## Pressure and the minimum direct gap of MgSnO2 (P4mm)

The target was a minimum direct gap of 1.62 eV, within 0.02 eV, for MgSnO2 (P4mm), to be reached by choosing the pressure. The calculations were done with LDA in VASP. No runs were possible at settings other than 0, 2, 4, 6 and 8 GPa.

A first run was made at 4 GPa, giving 1.70 eV. Since the result was too high and a single run did not show the direction, 8 GPa was tried next. The value there was 1.51 eV.

The straight line through the two latest points met the target at about 5.7 GPa. At 6 GPa, the nearest available setting, the result was 1.61 eV. Since this lay within the tolerance, the search was complete.